For Ga2CdS4 (I-4), I look for the pressure at which the band gap comes to 2.275 eV, within 0.006 eV, using PBEsol in Quantum ESPRESSO. The available runs cover 0, 1.5, 3 and 6 GPa, with nothing in between.

The first result, at 0 GPa, is 2.158 eV. A value below the target came from the very first run, which used an extreme setting. Only the settings on the opposite side are left, and 3 GPa is tried next, giving 2.249 eV. The value moves toward the target without reaching it, so I go on to 6 GPa and get 2.278 eV. It falls within the tolerance, which ends the search after three runs.